Our goal was a density of 3.139 g/cm³, within 0.005 g/cm³, for FeB3N4 (P-6m2). The question was which pressure gave this, and we found out by calculation with vdW-DF-cx in SIESTA. We restricted ourselves to 0, 0.5, 1 and 1.5 GPa, because no calculations could be carried out at any other setting.

We began with a run at 0 GPa, which gave 3.100 g/cm³.

We were too low at this stage. Since pressure raises the density, we moved to 0.5 GPa, on the side that should correct this. That run gave 3.139 g/cm³.

Since this was close enough to the target of 3.139 g/cm³, no further runs were needed.